Which of 13 crystals that contain manganese had a bulk modulus of 51.8 GPa, within 6.0 GPa? To find out, we calculated the bulk modulus of one candidate at a time, using PBEsol in the unnamed plane-wave code. The following table shows the volume per atom for each candidate, taken from earlier calculations.

| candidate | volume per atom (Å³) |
|---|---|
| Sr4MnPdO6 (C2/m) | 14.496 |
| V7Mn (I4/mmm) | 12.501 |
| MnCo2 (cubic Laves) | 11.627 |
| Mn2FeP6C6 (P-31m) | 16.557 |
| MnFe (CsCl type) | 10.656 |
| MnNi4Ge3 (Im-3m) | 12.018 |
| MnB (I4_1/amd) | 8.007 |
| Mn4Co3Pt (P4/mmm) | 11.963 |
| MnSe (Cmc2_1) | 23.079 |
| Mn3AlCo4 (Im-3m) | 11.082 |
| ThMn2Ge2 (I4/mmm) | 16.944 |
| Sr2ScMnO5F (Pmmm) | 12.153 |
| MnGa2O4 (spinel) | 10.678 |

Our choice was guided by earlier results for crystals that contain manganese. In those, a larger volume per atom had mostly come with a lower bulk modulus.

The first candidate was Mn2FeP6C6, and its bulk modulus came out as 98.7 GPa. The last value was too high, so we looked for a larger volume per atom. With 16.944 Å³, ThMn2Ge2 fit, and it gave 145.4 GPa. With ThMn2Ge2 the value went the wrong way, even though the rule of thumb said otherwise. The volume per atom was clearly not the only factor. We kept searching. Since the value was too high, the next candidate needed a larger volume per atom. We took MnSe (23.079 Å³), which gave 51.5 GPa. Since this matched the target of 51.8 GPa closely enough, we had found the crystal we wanted.